### The share of Rb replaced by Ag at which RbCl (rock salt) reaches a set lattice parameter a

The lattice parameter a of RbCl (rock salt) depends on the share of Rb replaced by Ag. The aim is a value of 6.0314 Å, within 0.0500 Å. The runs use PBEsol in Quantum ESPRESSO. Calculations are available only at 0, 25, 50, 75 and 100 %.

The first run is at 25 %. It gives 6.2809 Å. This is above the target. A second point is needed to see the trend. At 50 % the value is 6.0041 Å. This is within the tolerance. The search ends here.